For Si2Ge (Cm), the strain along [100] under uniaxial stress giving a volume per atom of 21.085 Å³, to within 0.020 Å³, was sought through a series of calculations with PBEsol in GPAW. Calculations could be carried out only at -2, -1, 0, +1 and +2 %.

The first run, at 0 %, gave 20.967 Å³. The result up to this point was too low. Because stretching a crystal usually gives it more volume, the setting was changed to +2 %. This gave 21.193 Å³. A linear estimate from the last two runs gave about +1.0 %, and the calculation was therefore made at +1 %, the nearest setting, yielding 21.080 Å³. This met the tolerance, and the search stopped after three runs.